# Looking through crystals with the zinc-blende structure for a given volume per atom

Goal: a volume per atom of 35.046 Å³, within 0.800 Å³, among 9 crystals with the zinc-blende structure. The volume per atom comes from PBE0 calculations in the unnamed plane-wave code, one candidate at a time. For all candidates the mean atomic mass is known in advance:

```
candidate  mean atomic mass (u)
TiSi                      37.98
AlN                       20.49
SnSe                      98.84
InP                       72.90
CdTe                     120.00
MgTe                      75.95
KCl                       37.27
CdSe                      95.69
NaH                       12.00
```

For crystals with the zinc-blende structure, those whose mean atomic mass is higher have mostly had a volume per atom that is larger as well, according to earlier results. That guides which candidate comes next.

I start with MgTe, which gives 33.761 Å³. Since the value is too low, a higher mean atomic mass is needed. CdSe has 95.69 u and gives 28.872 Å³. Against the tendency, CdSe moved the value away from the target. Mean atomic mass is clearly not all that counts. I continue. Since the value is too low, a higher mean atomic mass is needed. CdTe has 120.00 u and gives 35.284 Å³. So this is the crystal that fits the target of 35.046 Å³. The search ends after three runs.